Searching crystals of three elements for a target minimum direct gap

Among 10 crystals of three elements, we seek one whose minimum direct gap is 1.49 eV, to within 0.10 eV. Runs in VASP 6.6.1 with optB86b-vdW give the minimum direct gap candidate by candidate. Each candidate already has a calculated volume per atom. The values are these:

| candidate | structure | volume per atom (Å³) |
|---|---|---|
| ZnPbTe2 | P3m1 | 36.32 |
| TiSnF6 | Fm-3m | 19.39 |
| KNbO3 | R-3 | 15.14 |
| HgGeS | P3m1 | 25.47 |
| ZnPbSe2 | P3m1 | 29.75 |
| NaHF2 | R-3m | 11.88 |
| ZnPbS2 | P3m1 | 26.02 |
| GaAlN2 | R-3m | 8.95 |
| Al4Sb3As | Amm2 | 28.10 |
| AlIn3N4 | R-3m | 11.69 |

In crystals of three elements, a larger volume per atom usually comes with a smaller minimum direct gap, according to earlier results. The search relies on this.

The first candidate is TiSnF6, with a minimum direct gap of 2.41 eV. The value is too high. Next comes HgGeS, with a larger volume per atom of 25.47 Å³, and it gives 1.45 eV. The value falls within the tolerance, which makes this the crystal the search looks for.